From a set of 12 crystals that contain sodium, a crystal with a density of 2.750 g/cm³, within 0.100 g/cm³, is to be found by successive PBE calculations with VASP. For every candidate, the mean atomic mass is already available and is listed below.

```
candidate                   mean atomic mass (u)
NaBe3 (Pmmn)                                  13
Na2SrO2 (P2_1/m)                              33
NaCl (zinc blende)                            29
KNaF2 (R-3m)                                  25
Na2Y (Immm)                                   45
Na4AlO (Immm)                                 22
NaBeH2 (R-3m)                                  9
NaSrBr3 (cubic perovskite)                    70
NaYC (P4/nmm)                                 41
NaWF3 (P6/mmm)                                53
NaBe6Hg (Fm-3m)                               35
K3NaTe2 (R-3m)                                66
```

For crystals that contain sodium, it is known from earlier results that the density is mostly higher where the mean atomic mass is higher. This relation is applied when candidates are chosen.

1. A value of 1.612 g/cm³ is obtained for K3NaTe2, the first candidate.
2. A higher mean atomic mass is sought next because the value is too low, and NaSrBr3, with a mean atomic mass of 70 u, gives 2.736 g/cm³.

This result is within the tolerance, so this crystal was identified as the one sought.